The target is a maximum zone-centre phonon frequency without LO shift of 841.06 cm⁻¹, within 30.00 cm⁻¹, and the candidates are 15 crystals that contain lead. Calculations with PBEsol in VASP are run for one candidate after another.

Before the search begins, the volume per atom of each candidate is taken from earlier calculations and listed in the table that follows.

```
candidate  structure  volume per atom (Å³)
Si5PbN8        F-43m                   9.3
PbBi            R-3m                  32.9
Ni2RuPb      Heusler                  14.0
Sr4SnPbO8       C2/m                  15.4
Ba2PbO4       I4/mmm                  17.7
TaPb2BiO6       Amm2                  16.6
ZrHfPb2O6      Fm-3m                  14.0
LiRuPb2      Heusler                  18.8
Si3PbC4         Amm2                  12.1
SnPbTe2       P4/nmm                  32.3
BaCaPb2O6     P4/mmm                  15.3
HfTiPb2O6        R3m                  13.1
Ba2SnPbO6      Fm-3m                  14.9
ZrCuPb2       P4/nmm                  21.2
ZnPbSe2        P-4m2                  29.6
```

Earlier results for crystals that contain lead show that those with a larger volume per atom mostly have a lower maximum zone-centre phonon frequency without LO shift. The next candidate is chosen with this in mind.

Starting with Si5PbN8, the calculated maximum zone-centre phonon frequency without LO shift is 1008.64 cm⁻¹. The result is above the target. The search therefore moves to a crystal with a larger volume per atom, HfTiPb2O6 (13.1 Å³), which gives 808.96 cm⁻¹. By a straight line through the two latest results, the target lies near a volume per atom of 12.5 Å³. So next is Si3PbC4, at 12.1 Å³: 854.34 cm⁻¹. The search is complete after three runs, because this crystal matches the target within the tolerance.